Using PBE+D3(BJ) in CP2K 2026.2, I searched for the biaxial strain in the (0001) plane that brings the volume per atom of MgSiAsP (R3m) to 21.8 Å³, within 0.2 Å³. Runs can be done at -3, 0, +1.5 and +3 % and at no other setting.

The first run, at -3 %, gave 21.2 Å³.
At this point the result was too low. It is known that stretching a crystal usually gives it more volume, and that told me which side to search on. The next setting was 0 %, with a result of 22.2 Å³.
This search ended without a match. -3 % and 0 % are next to each other among the available settings, and their results enclose 21.8 Å³, yet both fall outside the tolerance. I record 0 % as the closest, with 22.2 Å³. Interpolating linearly between them puts the target at about -1.2 %.